The biaxial strain in the (001) plane is varied until the volume per atom of ZrHfPb2O6 (P4mm) comes to 14.818 Å³, within 0.010 Å³. The runs use MACE-MPA-0 in MACE 0.3.16. A run can be set up at -0.5, 0, +0.5 and +1 %, but not at any other setting.

The first run, at 0 %, gives 14.876 Å³. So far the result is too high. It is known that stretching a crystal usually gives it more volume. This points to -0.5 % as the next setting, which gives 14.817 Å³. That meets the target within the tolerance, so the search finishes with two runs. By interpolation, the setting for exactly 14.818 Å³ is about -0.492 %.